Goal: a minimum direct gap of 1.250 eV, with a tolerance of 0.100 eV. Candidates: 10 crystals that contain sulfur. Method: HSE06 in VASP, one crystal per run. Geometries were taken from PBE relaxations done before these calculations. Known in advance, the mean atomic mass of each candidate is listed below:

| candidate | mean atomic mass (u) |
|---|---|
| CdHg2S3 (P3m1) | 101.63 |
| Hf3SnS8 (P-4m2) | 75.89 |
| HfPbSO2 (P4/mmm) | 89.95 |
| Zn5CdSe3S3 (P3m1) | 64.37 |
| In2CS (R3m) | 68.43 |
| Mg2TeS (Cm) | 52.07 |
| Cu3AuSO (R3m) | 72.61 |
| BeS (zinc blende) | 20.54 |
| CdHg4S5 (I-4m2) | 107.51 |
| Zr2HfTiS8 (P-42m) | 55.44 |

The choice rests on earlier results for crystals that contain sulfur. There, the minimum direct gap is mostly smaller where the mean atomic mass is higher. To begin, CdHg4S5 was calculated. It gives 0.616 eV. Below target, so CdHg2S3 is chosen for its lower mean atomic mass of 101.63 u. It yields 0.794 eV. The last two points suggest, on a straight line, a mean atomic mass of about 86.57 u. With 89.95 u, HfPbSO2 is the closest remaining choice, giving 2.158 eV. The search ends without a match. Judging by the results so far and the rule behind the search, the wanted crystal should have a mean atomic mass between 89.95 u and 101.63 u. None of the untried candidates falls in that range. The closest result was that of CdHg2S3, at 0.794 eV.